The aim here is to find the biaxial strain in the (0001) plane at which Zr2AgC (P6_3/mmc) has a volume per atom of 17.60 Å³, to within 0.02 Å³. The runs were done with PET-OMat-S in UPET. Bear in mind that we can only look at -1, -0.5, 0, +0.5 and +1 %, since those are the settings for which runs can be done here.

The first run, at 0 %, gives 17.44 Å³. The value so far is too low. Since stretching a crystal usually gives it more volume, the next setting to try is +0.5 %, which gives 17.54 Å³.

A straight line through the last two runs reaches the target at about +0.80 %. The nearest available setting is +1 %, which gives 17.64 Å³. Neither +0.5 % nor +1 % gives a result within the tolerance, although these two neighbours enclose the target of 17.60 Å³. A straight line between their results reaches the target near +0.80 %. The best available setting is +1 %, which gives 17.64 Å³.